Which strain along [0001] under uniaxial stress gives Al3NO3 (R-3m) a band gap of 4.070 eV, to within 0.007 eV? This is determined by calculations with PBE in CP2K. The choice of setting is restricted to -1, 0, +1 and +2 %.

A first calculation at 0 % yields 4.087 eV. Since one run cannot show the direction, and the value is above the target, the next run is at +1 %. It yields 4.050 eV. 0 % and +1 % are adjacent and their results straddle 4.070 eV. Neither is close enough. 0 % gives the smaller deviation, with 4.087 eV. On a straight line, 4.070 eV would be reached at about +0.5 %.